For Cd4HgTe5 (I-4), the thickness of a film with (100) faces is varied until the electron affinity reaches 3.718 eV within 0.040 eV, with each run calculated by PBEsol in the unnamed plane-wave code. The choice is limited to 5.1, 10.3, 15.4 and 20.5 Å, because runs were possible only at these settings.

The first run, at 10.3 Å, gives 4.167 eV. This lies above the target. To find out which way to go, a second run is made at 15.4 Å, and it gives 4.379 eV.

The last step went the wrong way, so the next run is at 5.1 Å, on the other side. It gives 3.702 eV. This is within the tolerance, so the search ended after three runs.

All of these runs are collected in the following table in the order they were carried out.

```
thickness (Å)  electron affinity (eV)
10.3                            4.167
15.4                            4.379
5.1                             3.702
```